## Crystals of three elements screened for a given volume per atom

This page records a search among 9 crystals of three elements for a volume per atom of 9.74 Å³, within 0.60 Å³. Each candidate is calculated in turn with PBEsol in Quantum ESPRESSO 7.5.

Known values of mean atomic mass for all candidates are given in the following table.

```
candidate	structure	mean atomic mass (u)
La2Hf2O7	Fd-3m	67.89
Hg2Sb2Te5	P-3m1	142.52
NaGaS2	I4/mcm	39.21
TaCrO4	Cmmm	49.49
ZrHgH6	R-3m	37.23
Li2ZrO3	C2/c	25.52
BaLiP	P-62m	58.41
LiAl2Cu	Heusler	31.11
ScZrIr4	F-43m	150.84
```

Among crystals of three elements, a higher mean atomic mass has mostly been found together with a larger volume per atom in earlier results. The choice of the next candidate was guided by this. The first candidate is NaGaS2, for which 19.59 Å³ is obtained. The value lies above the target, and a candidate with a lower mean atomic mass is taken: Li2ZrO3 (25.52 u), which gives 10.00 Å³. This crystal is therefore the one that was sought, and the search ends after two runs.